This search goes through 8 crystals of two elements to find one with a maximum zone-centre phonon frequency without LO shift of 194.4 cm⁻¹ within 10.0 cm⁻¹. Candidates are calculated one by one using SCAN in GPAW 26.7.0. From earlier calculations we already know the volume per atom of every candidate. The values are collected here:

| candidate | volume per atom (Å³) |
|---|---|
| Li2S (antifluorite) | 15.43 |
| Al2Ru (I4/mmm) | 13.65 |
| CdTe (rock salt) | 27.63 |
| GaNi (CsCl type) | 11.76 |
| Al3Cu (Cu3Au type) | 14.66 |
| BP (zinc blende) | 11.62 |
| Al3Rh (Cu3Au type) | 14.15 |
| ZrRu (CsCl type) | 17.19 |

For crystals of two elements, earlier results suggest that the volume per atom and the maximum zone-centre phonon frequency without LO shift move in opposite directions: a larger volume per atom mostly means a lower maximum zone-centre phonon frequency without LO shift. The choice of candidate follows this rule.

1. Our first candidate, GaNi, gives a maximum zone-centre phonon frequency without LO shift of 214.1 cm⁻¹.
2. Since the result is too high, the next candidate should have a larger volume per atom. We take Al2Ru (13.65 Å³) and get 462.7 cm⁻¹.
3. The result for Al2Ru breaks the rule of thumb, a reminder that the volume per atom is not the only factor. The search continues. We are above the target. The next crystal, Li2S, has a larger volume per atom (15.43 Å³) and gives 394.1 cm⁻¹.
4. We are above the target. The next crystal, ZrRu, has a larger volume per atom (17.19 Å³) and gives 190.1 cm⁻¹.

That matches the target within the tolerance, and the search ends with this crystal.